At what thickness of a film with (110) faces does the band gap of CdTe (zinc blende) come to 1.49 eV, give or take 0.02 eV? This search answers the question with RPBE calculations run in VASP. Before these calculations, all structures were relaxed with a different method, PBE. Runs are available at 4.7, 7, 9.3 and 11.7 Å and at no other settings.

We begin at 11.7 Å and obtain 1.36 eV.

With the starting setting at the edge of what is available and its result below the target, the search can only proceed in one direction. It moves to 7 Å, where the calculation returns 1.55 eV.

We next run at 9.3 Å, which lies between 7 Å and 11.7 Å, since the target falls between their results. The outcome is 1.49 eV.

This is within the tolerance, so the search is complete.

Each of the runs above appears in the table below, in the order it was made.

\begin{tabular}{lr}
\hline
thickness (Å) & band gap (eV) \\
\hline
11.7 & 1.36 \\
7 & 1.55 \\
9.3 & 1.49 \\
\hline
\end{tabular}